This search asks which of 11 crystals that contain zinc has a formation energy of -1.8525 eV/atom, within 0.0600 eV/atom. We calculate the formation energy with PBE in Quantum ESPRESSO, one candidate at a time.

Each candidate comes with a known mean atomic mass, listed below.

```
candidate	structure	mean atomic mass (u)
ZnGa2Pt	P-3m1	100
CaZn2N2	P-3m1	40
MgZn2O3	C2	34
ZnHgPbTe3	P3m1	143
ZnCd3Se2S2	Fmm2	78
ZnCd2CuO4	P3m1	52
Zn2CuO3	P3m1	40
ZnGaHgBi2	P2/m	151
ZnNi2PdSb4	P2/m	97
K2Zn3P2Cl2	Ima2	45
ZnSiO3	R32	28
```

The search draws on a trend from earlier results: crystals that contain zinc with a higher mean atomic mass mostly have a higher formation energy. For ZnSiO3, the first candidate, the calculation yields -1.9940 eV/atom. The result falls short of the target. We pick CaZn2N2, with a higher mean atomic mass of 40 u, and obtain -0.3723 eV/atom. From a straight line through the last two points, the target lies at a mean atomic mass near 29 u. The nearest remaining crystal, MgZn2O3 at 34 u, returns -1.8138 eV/atom. This is the crystal the search looks for, so the search stops.